### A search among crystals that contain rubidium for a prescribed effective electron mass

The question addressed here is which of 15 crystals that contain rubidium has an effective electron mass of 0.28 mₑ, within 0.01 mₑ. The effective electron mass is calculated with LDA in CP2K 2026.2, one candidate at a time.

The following table lists the minimum direct gap of the candidates, taken from earlier calculations.

```
candidate          structure  minimum direct gap (eV)
RbLaSn2O6              I-42m                      1.5
RbPbBr3     cubic perovskite                      1.3
Rb2Te           antifluorite                      2.1
RbTe                    Pbam                      0.9
RbBiS2                  R-3m                      1.6
Rb2Ca2SbAs              P4mm                      1.5
RbCdBr3     cubic perovskite                      1.1
RbKAl2Cl8               Cmmm                      3.7
RbSnAs                P6_3mc                      0.4
RbKIBr                   R3m                      3.7
RbKAl2Br8               Cmmm                      2.3
RbCaBr3     cubic perovskite                      4.2
RbKSn2O3                R-3m                      0.8
CsRbTeI6               F-43m                      1.2
Rb2CdCl2F2            P4/mmm                      3.8
```

Within crystals that contain rubidium, earlier results show a larger effective electron mass mostly accompanying a larger minimum direct gap, which guides the selection.

1. For RbKAl2Br8, the first candidate, the calculated effective electron mass is 0.31 mₑ.
2. The result lies above the target. Moving to a smaller minimum direct gap, the next candidate is Rb2Te, at 2.1 eV, and it gives 0.28 mₑ.

This crystal is therefore the one sought, and the search ends.